Matching a required minimum direct gap within crystals that contain gallium

Among 9 crystals that contain gallium, we look for one whose minimum direct gap equals 2.2 eV within 0.1 eV. ABINIT calculates the minimum direct gap at the PBEsol level for one candidate at a time. The mean atomic mass is known beforehand for each candidate:

| candidate | structure | mean atomic mass (u) |
|---|---|---|
| AlGaO3 | R-3c | 28.9 |
| ScGaIn4N6 | C2/m | 54.8 |
| Al2GaInSbAs3 | Amm2 | 73.1 |
| Li2GaBiO4 | P-3m1 | 44.6 |
| LaGaO3 | R-3c | 51.3 |
| Sc4GaN5 | C2/m | 32.0 |
| LuAl2GaO6 | R3 | 39.5 |
| NbGaPb2O6 | Amm2 | 67.3 |
| Ga5AsP4 | R3m | 54.7 |

Earlier results show a trend within crystals that contain gallium. A higher mean atomic mass mostly comes with a smaller minimum direct gap, which points to the next candidate. Starting with Ga5AsP4, we obtain 1.3 eV. The result falls short of the target. We move to a lower mean atomic mass and take Li2GaBiO4 (44.6 u), which yields 2.2 eV. This crystal fits the target of 2.2 eV, and the search stops here.